Searching tin-doped crystals that contain phosphorus for a target substitution energy

Target: a substitution energy of 1.31 eV ± 0.09 eV, sought among 13 tin-doped crystals that contain phosphorus. Each candidate is a separate PET-OMat-S calculation in UPET. For each candidate, the change in volume per atom is already known from earlier calculations and is given here.

| candidate | crystal structure | defect | change in volume (%) |
|---|---|---|---|
| GaInP2 | Pm | Sn-doped, cell of 24 atoms | 3.06 |
| AlIn5As2P4 | P3m1 | Sn-doped, cell of 48 atoms | 0.93 |
| GaInAsP | Pmm2 | Sn-doped, −1% biaxial strain in the (001) plane, cell of 32 atoms | 0.16 |
| B3AsP2 | Imm2 | Sn-doped, cell of 30 atoms | 1.95 |
| Al3In3SbAs3P2 | P31m | Sn-doped, cell of 36 atoms | 1.57 |
| InBP2 | R3m | Sn-doped, cell of 28 atoms | 0.21 |
| Al7As5P2 | R3m | Sn-doped, cell of 42 atoms | 1.39 |
| GaIn2BiP2 | P3m1 | Sn-doped, cell of 24 atoms | -1.02 |
| Sc2BiP | P6_3/mmc | Sn-doped, cell of 32 atoms | -0.45 |
| Au2PbP2 | Cmcm | Sn-doped, cell of 30 atoms | 4.04 |
| Ga5InAs3P3 | Pm | Sn-doped, cell of 24 atoms | 3.36 |
| In2AsP | R3m | Sn-doped, cell of 28 atoms | 0.48 |
| Ga4In2As3P3 | P3m1 | Sn-doped, cell of 36 atoms | 0.26 |

Among tin-doped crystals that contain phosphorus, a larger change in volume per atom has mostly gone with a higher substitution energy in earlier results. The search used this as a guide. Starting with Sn-doped Ga5InAs3P3, the calculated substitution energy is 1.56 eV. To bring the value down, a candidate with a smaller change in volume per atom is needed. Sn-doped GaInP2, whose change in volume per atom is 3.06 %, gives 1.86 eV. Sn-doped GaInP2 did not follow the expected tendency and moved away from the target, so change in volume per atom is only a partial guide. Further candidates follow. To bring the value down, a candidate with a smaller change in volume per atom is needed. Sn-doped B3AsP2, whose change in volume per atom is 1.95 %, gives 2.24 eV. The result for Sn-doped B3AsP2 moved away from the target, against the rule of thumb, so change in volume per atom does not decide the matter on its own. The search continues. To bring the value down, a candidate with a smaller change in volume per atom is needed. Sn-doped InBP2, whose change in volume per atom is 0.21 %, gives 0.28 eV. Draw a straight line through the last two results. It reaches the target near a change in volume per atom of 1.12 %. The closest remaining candidate is Sn-doped AlIn5As2P4 (0.93 %), and it gives 1.34 eV. The search ends with this crystal, whose result is within the tolerance.